Sought is the biaxial strain in the (001) plane at which MoO3 (P2_1/m) has a minimum direct gap of 4.48 eV (within 0.02 eV). Calculations with HSE06 in the unnamed code are used for this. The calculations were done on structures that had previously been relaxed with r2SCAN+rVV10. The runs are restricted to 0, +1.5, +3 and +4.5 %.

At +4.5 %, a value of 4.57 eV is found in the first run. Too high a value was returned by the first run, made at an extreme setting. This left settings on a single side, of which +3 % was taken next. It gave 4.49 eV. This result is accepted, as it falls within the tolerance of the target. The search required two runs.